The aim is to set the biaxial strain in the (0001) plane so that ZnCO3 (R-3c) reaches a mean nearest-neighbour distance of 1.463 Å, to within 0.001 Å. Calculations with PBEsol in CP2K 2026.2 are used for this. Only a fixed set of settings is allowed: -0.8, 0, +0.8 and +1.6 %.

To begin, we take 0 %. This yields 1.460 Å. The result so far is too low. Physics gives a guide here: stretching a crystal usually moves its atoms apart. Following it, we choose +0.8 % and obtain 1.463 Å. The result falls within the tolerance. No further runs are needed.